## Candidates among crystals that contain chlorine for a required volume per atom

The question is which of 12 crystals that contain chlorine has a volume per atom of 34.129 Å³, within 0.600 Å³. Candidates were calculated one after another with LDA using VASP. The candidates are listed below together with their known mean atomic mass.

```
candidate            structure  mean atomic mass (u)
BeCl2                 fluorite                 26.64
Li2InCl5                  I4/m                 38.24
Li5Br2Cl3                 R-3m                 30.09
NiCl2                   rutile                 43.20
RbCaCl3       cubic perovskite                 46.38
CsRbGa2BrCl5              Imm2                 61.50
K4IBrCl2                  P2/m                 54.26
Cs2Sn2Br3Cl3                Cm                 84.93
Na4BrCl3                  Pmmm                 34.78
Cu5AgCl6                  P3m1                 53.19
RbAg3Cl4                 Pm-3m                 68.86
InCdS2Cl                  P2/m                 65.36
```

Earlier results for crystals that contain chlorine show that those with a higher mean atomic mass mostly have a larger volume per atom. This relation was used to guide the choice of candidates. A value of 20.541 Å³ was obtained for the first candidate, Li2InCl5. A crystal with a higher mean atomic mass was needed after this low value, and Cs2Sn2Br3Cl3, at 84.93 u, was calculated, giving 34.112 Å³. With this, the sought crystal was found after two runs in total.